This section describes a search among 10 crystals with the zinc-blende structure for one whose minimum direct gap equals 5.828 eV, within 0.200 eV. Each candidate is calculated individually with PBE in GPAW 26.7.0. Prior to these calculations, all structures were relaxed with PBEsol.

For all candidates, the mean atomic mass is available in advance. The values are as follows.

| candidate | mean atomic mass (u) |
|---|---|
| BAs | 42.9 |
| TiC | 29.9 |
| BeO | 12.5 |
| BeSe | 44.0 |
| AlAs | 51.0 |
| SiGe | 50.4 |
| BeS | 20.5 |
| ZnS | 48.7 |
| MgTe | 76.0 |
| ZnTe | 96.5 |

Earlier results for crystals with the zinc-blende structure show that those with a higher mean atomic mass mostly have a smaller minimum direct gap. This relation is used to guide the choice of candidates. Starting with BAs, the result obtained is 3.293 eV. Since the result falls short of the target, the next candidate should have a lower mean atomic mass. BeO, at 12.5 u, is selected and yields 7.505 eV. A straight line through the last two results places the target at a mean atomic mass of about 24.6 u. Of the remaining candidates, BeS comes closest, at 20.5 u, and gives 5.872 eV. This crystal meets the criterion, and no further candidates need to be examined.